The task was to determine at which biaxial strain in the (001) plane ZrFe2 (cubic Laves) has a mean nearest-neighbour distance of 2.6119 Å to within 0.0020 Å. I answered it with SevenNet-0 runs in SevenNet. The available settings are limited to -1.5, -1, -0.5 and 0 %, and I have no runs at any other value.

Starting point: 0 %, result 2.6357 Å. At this point the result is too high. I know that stretching a crystal usually moves its atoms apart, so the next setting to try is -1 %. It gave 2.6113 Å. The result lies within the tolerance of the target, so no further runs are needed.